Among 10 crystals of space group Cm, we look for one with a Young's modulus of 58.61 GPa within 5.00 GPa, calculating the Young's modulus with SevenNet-l3i5 in SevenNet for one candidate at a time.

The following table shows the mean nearest-neighbour distance of each candidate, taken from earlier calculations.

\begin{tabular}{lr}
\hline
candidate & mean nearest-neighbour distance (Å) \\
\hline
La4B2N3O2 & 1.945 \\
Mg4ZnCd2O7 & 2.116 \\
Mg2Ti3SnO10 & 1.932 \\
Si5Ge2SnC4 & 2.024 \\
GaIn5Sb5P & 2.720 \\
Hg4TeSeS2 & 2.647 \\
W3Ge2SnO15 & 1.895 \\
Zn6Al3GaO12 & 1.952 \\
GeSn2C & 2.352 \\
Ga5Sb2PN2 & 2.162 \\
\hline
\end{tabular}

Earlier results for crystals of space group Cm show that those with a larger mean nearest-neighbour distance mostly have a lower Young's modulus. This guides the choice of candidates.

For the first candidate, Hg4TeSeS2, the calculation yields 26.96 GPa.

Since the result is too low, the next candidate has a smaller mean nearest-neighbour distance. We choose GeSn2C (2.352 Å) and obtain 58.64 GPa.

The result matches the target within the tolerance, which identifies this crystal as the one sought.